Using the unnamed code with PBEsol, we calculate the electron affinity of one candidate at a time until one of the 15 films with (11-20) faces comes within 0.070 eV of 3.109 eV. For each candidate, the band gap is known from previous calculations. We list these values first.

```
candidate,crystal structure,film,band gap (eV)
Zn5Te2Se2S(11-20),R3m,4.1 Å,2.490
GaAlN2(11-20),R3m,4.7 Å,1.386
ZnS(11-20),P6_3mc,9.5 Å,2.549
Al4SbP3(11-20),R3m,8.0 Å,0.801
AlInAs2(11-20),R3m,6.2 Å,0.371
ZnInAsTe(11-20),R3m,6.4 Å,0.674
Zn2Cd3Te3S2(11-20),R3m,4.3 Å,2.212
LiCuBrCl(11-20),P3m1,5.8 Å,2.526
Al4GaAsP4(11-20),R3m,5.8 Å,0.332
ZnAl4As4Se(11-20),R3m,6.0 Å,0.354
Ga2PN(11-20),P3m1,7.0 Å,1.079
SrZnCdAs2(11-20),P3m1,8.6 Å,0.572
Pb5TeSeS3(11-20),R3m,6.4 Å,0.554
SiGeSn(11-20),P3m1,"6.2 Å, H-capped",1.265
Al2GaIn2As5(11-20),R3m,4.1 Å,1.641
```

For films with (11-20) faces, earlier results give a useful rule: the band gap and the electron affinity mostly move in opposite directions, so a larger band gap points to a smaller electron affinity. We let this guide the search. For GaAlN2(11-20), our first candidate, the calculation gives 4.023 eV. To bring the result down, we pick a crystal with a larger band gap, namely Zn5Te2Se2S(11-20) at 2.490 eV. The calculation gives 3.149 eV. This crystal is the one we were looking for, since its result lies within the tolerance of the target.